Using PET-OMAD-S in UPET, we determine the share of Cd replaced by Zn at which CdTe (zinc blende) attains a bulk modulus of 47.6 GPa, to within 0.4 GPa. We compute this quantity only at 0, 25, 50, 75 and 100 %.

At 100 %, the calculation yields 49.1 GPa. The search starts at one end of the range, where the value turns out too high. The remaining settings all lie on one side, and the run with 75 % returns 47.4 GPa. This result lies within the tolerance, and the search ends.